I wanted to find the pressure at which the mean nearest-neighbour distance of Mg3ZnO4 (Pm-3m) reaches 2.070 Å, within 0.003 Å, using LDA calculations in the unnamed plane-wave code. I can only run calculations at the following settings: 0, 5, 10, 15 and 20 GPa.

The first run, at 10 GPa, gave 2.053 Å. So far the result is too low. It is known that pressure usually brings the atoms closer together. On that basis I continued with 0 GPa, which gave 2.087 Å. From a straight line through the last two runs I expected the target near 5.0 GPa. The run at 5 GPa, the nearest setting, gave 2.069 Å. The result lies within the tolerance of the target, so no further runs are needed.